Here we search for the strain along [010] under uniaxial stress that gives Al3Ga3P5N (Cm) a volume per atom of 19.432 Å³, within 0.020 Å³, using PBE in VASP. Only the settings 0, +1, +2 and +3 % are available for runs.

We start at 0 % and get 19.121 Å³. The current value is too low. Since stretching a crystal usually gives it more volume, we choose +2 %, and the result is 19.328 Å³. Draw a straight line through the last two results: it hits the target near +3.0 %. The nearest setting we can use is +3 %, and it gives 19.427 Å³. The result is within the tolerance, so no more runs are needed. The search took three runs.